Which of these 12 films with (11-20) faces has an electron affinity of 3.1 eV, within 0.1 eV? We find out by calculating one candidate after another with AM05 in SIESTA. The crystal structures were relaxed beforehand with PBE, a different method from the one used here.

From earlier calculations, the band gap of each candidate is already known:

```
candidate	crystal structure	film	band gap (eV)
Al5As3P2(11-20)	R3m	4.0 Å	2.10
Si2GeSn(11-20)	P3m1	8.2 Å, H-capped	1.35
AlInAs2(11-20)	R3m	6.3 Å	0.51
Al2GaP3(11-20)	P3m1	5.8 Å	0.40
CdZnS2(11-20)	P3m1	4.0 Å	2.99
Al2GaInN4(11-20)	P3m1	8.1 Å	1.32
Ga2BiP(11-20)	R3m	8.4 Å	0.73
Al2InSb3(11-20)	P3m1	6.7 Å	0.19
ZnCd2Te3(11-20)	P3m1	4.6 Å	2.31
Al2BiAs(11-20)	P3m1	8.6 Å	1.07
Li3LaSeC(11-20)	P3m1	8.1 Å	1.37
Si(11-20)	R-3	16.5 Å, H-capped	0.24
```

Earlier results for films with (11-20) faces show that those with a larger band gap mostly have a smaller electron affinity. That guides the choice here. The first run, for Al2GaInN4(11-20), gives 4.0 eV. Too high, so we go to a larger band gap: ZnCd2Te3(11-20) (2.31 eV), which gives 3.1 eV. That fits, so the search stops with this crystal after two runs.